ZrN (rock salt): finding the share of Zr replaced by Hf that gives the wanted bulk modulus

This page records a search for the share of Zr replaced by Hf that brings the bulk modulus of ZrN (rock salt) to 239 GPa (tolerance 1 GPa), using PET-OMat-S in UPET 0.3.1. I have 0, 25, 50, 75 and 100 % to choose from when setting up runs, and nothing in between.

Starting at 50 %, I get 247 GPa. That is too high, and one run does not show which way to go, so I tried 75 %. It gives 252 GPa. Drawing a straight line through the last two results puts the target near 10 %. So next is 0 %, giving 239 GPa. That is within the tolerance, so the search ends here.

I have put every run from the steps above into the following table, in the order they were made.

```
share replaced (%)  bulk modulus (GPa)
50                                 247
75                                 252
0                                  239
```